We want to know at which share of Ta replaced by Y the lattice parameter a of Ta (bcc) comes to 3.321 Å, allowing 0.001 Å either way. HSE06 calculations in the unnamed code will tell us. In this exercise, calculations are limited to 0, 1.85, 3.12 and 6.25 %.

We start at 6.25 % and get 3.342 Å.

Our first run sat at the end of the range of settings, and its value came out too high. Only settings on one side remain, so we try 1.85 % next, which gives 3.321 Å.

We are within the tolerance now, so the search stops here after two runs.